This search looks for a longitudinal speed of sound of 5.74 km/s, within 0.10 km/s, among 13 crystals of space group Pm. Each candidate is calculated in turn, using SevenNet-l3i5 in SevenNet. Earlier calculations give the mean nearest-neighbour distance of every candidate. The values are listed below.

```
candidate     mean nearest-neighbour distance (Å)
VNi2Pd3Si2Ge                                2.413
HfSi3Ge2C2                                  2.021
PdPtSi                                      2.450
Zr2HfTiN2                                   2.181
PdPt3Ge4                                    2.514
Mg2Sc2AlGaO8                                1.961
Co3NiCu4                                    2.479
ZnGa2In2CuO8                                2.002
Al5GaSb5As                                  2.634
AlGa2InO6                                   1.905
In2AsP                                      2.610
Pd3PtGe4                                    2.513
TiNi2IrSi4                                  2.419
```

In earlier results for crystals of space group Pm, the mean nearest-neighbour distance and the longitudinal speed of sound mostly move in opposite directions. A larger mean nearest-neighbour distance points to a lower longitudinal speed of sound. This guides the search.

1. The search begins with PdPt3Ge4, which gives 3.67 km/s.
2. This is too low. So a crystal with a smaller mean nearest-neighbour distance is next: HfSi3Ge2C2, with 2.021 Å. It gives 5.32 km/s.
3. This falls short. The next candidate, AlGa2InO6, has a smaller mean nearest-neighbour distance of 1.905 Å. Its result is 6.23 km/s.
4. A linear estimate from the last two results gives a mean nearest-neighbour distance of about 1.967 Å. The closest remaining candidate is Mg2Sc2AlGaO8, at 1.961 Å. The result is 8.00 km/s.
5. Mg2Sc2AlGaO8 goes the wrong way. The mean nearest-neighbour distance alone does not decide the result. We continue. With the result above the target, we try ZnGa2In2CuO8, whose mean nearest-neighbour distance of 2.002 Å is larger. Its result is 5.77 km/s.

ZnGa2In2CuO8 gives 5.77 km/s and meets the target. It took five runs in all.